We want the pressure at which AlGaIn2P4 (R3m) has a volume per atom of 22.4 Å³, to within 0.1 Å³. To find it we run r2SCAN+D3(BJ) in VASP at several settings. Calculations can be done at 0, 1, 2 and 3 GPa, and at no other setting.

The first run, at 0 GPa, gives 22.7 Å³. Our last value was too high, and since pressure lowers the volume per atom, we know where to look next. The run at 1 GPa gives 22.4 Å³. That meets the target of 22.4 Å³ within the tolerance, so no further runs are needed.